Finding the strain along [0001] under uniaxial stress that gives TiAl2Mo3C2 (P3m1) a chosen density

At what strain along [0001] under uniaxial stress is the density of TiAl2Mo3C2 (P3m1) equal to 6.522 g/cm³, within 0.004 g/cm³? PBEsol calculations in VASP give the answer. Calculations can be done at -1, 0, +1 and +2 % and at no other setting.

At 0 % the result is 6.551 g/cm³. +1 % comes next, because stretching a crystal usually lowers its density and the value so far is too high. It gives 6.522 g/cm³. This meets the target of 6.522 g/cm³ within the tolerance, and the search ends after two runs.